## Setting the volume per atom of TaPbSe2 (P-6m2) through the strain along [11-20] under uniaxial stress

For TaPbSe2 (P-6m2), the aim is to find the strain along [11-20] under uniaxial stress at which the volume per atom becomes 22.936 Å³, within 0.020 Å³. This was done with LDA, using VASP 6.6.1. I should say that runs are possible at -3, -2, -1 and 0 % and at nothing in between.

The first run, at -3 %, gave 22.777 Å³. The value so far is too low. Since stretching a crystal usually gives it more volume, the next setting belongs on the side that corrects this, so I tried -1 %, which gives 23.081 Å³. A straight line through the last two runs reaches the target at about -2.0 %. The nearest setting available is -2 %, which gave 22.932 Å³. That meets the target within the tolerance, so there was no need to go further. In all, the search used three runs.